This section identifies which of 10 crystals of four elements has a net spin moment per atom of 1.01 μB, within 0.04 μB. The net spin moment per atom is calculated for one candidate at a time with LDA in Quantum ESPRESSO. The crystal structures were relaxed beforehand with PBEsol. The density of states near the Fermi level of every candidate is known from earlier calculations and is given in the following table.

| candidate | structure | DOS within 0.2 eV of the Fermi level (states/eV per atom) |
|---|---|---|
| ZrTiMo2N4 | P3m1 | 0.519 |
| La2MnFeSi2 | P-4m2 | 1.155 |
| SrLa2FeO6 | R-3 | 0.565 |
| CoNiCuSn | F-43m | 0.876 |
| AlFeAs2S6 | R3m | 0.492 |
| LaCoAuGe2 | I-4m2 | 0.730 |
| Fe5Co2PdPt2 | P4/mmm | 1.562 |
| Li2FeCoO4 | P2/m | 0.544 |
| AlCoCuRu | P4mm | 1.240 |
| AlFePtRh | Pmmm | 0.979 |

For crystals of four elements, previous results show a larger net spin moment per atom in most cases where the density of states near the Fermi level is higher. This relation directs the search.

The initial calculation, for La2MnFeSi2, yields 0.26 μB. The value lies below the target. The search therefore moves to Fe5Co2PdPt2, with a higher density of states near the Fermi level of 1.562 states/eV per atom, and obtains 1.18 μB. A result above the target calls for a crystal with a lower density of states near the Fermi level. The next candidate, AlCoCuRu (1.240 states/eV per atom), gives 0.36 μB. The search ended without a match. The results so far and the rule that guided the search place the wanted crystal at a density of states near the Fermi level between 1.240 states/eV per atom and 1.562 states/eV per atom, but none of the untried candidates lies in that range. The closest result was that of Fe5Co2PdPt2, at 1.18 μB.